One of 10 crystals that contain iron is wanted with a shear modulus of 86.5 GPa, within 1.0 GPa. Candidates are calculated one at a time with MACE-MPA-0, using MACE.

The table below gathers the volume per atom of each candidate, taken from earlier calculations.

\begin{tabular}{lrr}
\hline
candidate & structure & volume per atom (Å³) \\
\hline
ZnFe2Se4 & spinel & 19.15 \\
In2Fe4Co & R-3m & 14.21 \\
MnFeCoNi2 & Pc & 11.39 \\
Fe4Ni & I4/m & 11.77 \\
MnFeNi & I4mm & 11.40 \\
Fe3Pd2 & R-3m & 13.78 \\
Zn2FeRu3Si2 & I4mm & 12.98 \\
Fe7NiPt8 & Cmmm & 14.01 \\
Mn2FeCo & Pmm2 & 10.58 \\
FeCo2Ni2Pt3 & P4mm & 13.04 \\
\hline
\end{tabular}

For crystals that contain iron, previous calculations show that those with a larger volume per atom usually have a lower shear modulus, and the search makes use of this trend.

First in line is In2Fe4Co, with a calculated shear modulus of 52.2 GPa.

That is too low, so the next candidate should have a smaller volume per atom: Mn2FeCo, with 10.58 Å³. It gives 100.7 GPa.

Following a straight line through the last two points leads to a volume per atom of about 11.64 Å³. The best match left is Fe4Ni, with 11.77 Å³, and the calculation returns 75.9 GPa.

A straight line through the last two results puts the target at a volume per atom of about 11.26 Å³. Of the crystals left, MnFeCoNi2 comes closest with 11.39 Å³, and it gives 85.6 GPa.

With that, the target of 86.5 GPa is met within the tolerance, and the search has found its crystal after four runs.